At which share of B replaced by Al does B3BiO6 (C2) have a formation energy of -2.3580 eV/atom? Tolerance 0.0100 eV/atom. Runs use PBEsol in VASP. Settings are limited to 0, 33.3, 66.7 and 100 %. Other values cannot be run.

First run at 66.7 %: -2.4098 eV/atom. Under the target. A second setting is needed, 0 %. Result is -2.2327 eV/atom. From a straight line through the last two results: about 47 %. Nearest setting, 33.3 %, gives -2.3538 eV/atom. This is within the tolerance of the target. The search ends.